# Finding the biaxial strain in the (0001) plane that gives TiCoSi (P-62m) the wanted volume per atom

We look for the biaxial strain in the (0001) plane at which TiCoSi (P-62m) has a volume per atom of 12.602 Å³, within 0.030 Å³, and run PET-OMat-S calculations in UPET to find it. We pick the answer from -4.5, -3, -1.5 and 0 %, because those are the only settings we can run.

We begin with 0 %, which gives 12.970 Å³. With the value too high, we turn to -3 %, because stretching a crystal usually gives it more volume. This run gives 12.589 Å³. This lies within the tolerance, so the search stops here after two runs.